## Which of the crystals of space group P3m1 has the minimum direct gap we want

Here we have 17 crystals of space group P3m1, and we want the one whose minimum direct gap is 1.587 eV, give or take 0.090 eV. The minimum direct gap of each candidate gets calculated with MS2 in GPAW 26.7.0, one after the other. These calculations start from structures relaxed earlier with another method, namely r2SCAN.

The table gives the mean atomic mass for all the candidates, known beforehand.

\begin{tabular}{lr}
\hline
candidate & mean atomic mass (u) \\
\hline
Mg4Se3S & 45.77 \\
AlGaInP3 & 50.74 \\
AlGaInAs3 & 72.72 \\
SiGe & 50.36 \\
AlInAsP & 61.92 \\
AlB2PN2 & 17.93 \\
SiSn & 73.40 \\
AlGa4InN6 & 42.06 \\
GaBP2 & 35.62 \\
GaB2PN2 & 25.06 \\
GaB2N3 & 22.23 \\
Cd3Pb3SeS5 & 99.84 \\
Al3GaIn2Sb6 & 92.57 \\
Cd5Hg3SeS7 & 91.70 \\
AlBP2 & 24.93 \\
Al2AsP & 39.96 \\
Si7Ge & 33.65 \\
\hline
\end{tabular}

Earlier results for crystals of space group P3m1 show that those with a higher mean atomic mass mostly have a smaller minimum direct gap, so we use that to choose. We start with Cd5Hg3SeS7, whose minimum direct gap comes out as 0.405 eV. The result lies below the target. The next candidate therefore has a lower mean atomic mass, namely AlGaInP3 at 50.74 u, and gives 1.593 eV. Here we have it: this crystal is the one we wanted.